### Finding the biaxial strain in the (001) plane that gives AlGa2N3 (Cm) a target mean nearest-neighbour distance

Our aim is a mean nearest-neighbour distance of 1.934 Å for AlGa2N3 (Cm), within 0.001 Å. The setting to vary is the biaxial strain in the (001) plane, and each run is a PBE calculation in VASP 6.6.1. Runs can be done at -0.75, 0, +0.75 and +1.5 %, but not at any setting in between or beyond.

A first calculation at 0 % yields 1.929 Å. The value we have is too low, and we know that stretching a crystal usually moves its atoms apart. That points us to +1.5 %. This run gives 1.940 Å. Drawing a straight line through the last two points puts the target near +0.68 %, so we run at +0.75 %, the closest setting available, and get 1.934 Å. That falls close enough to 1.934 Å, and the search is done.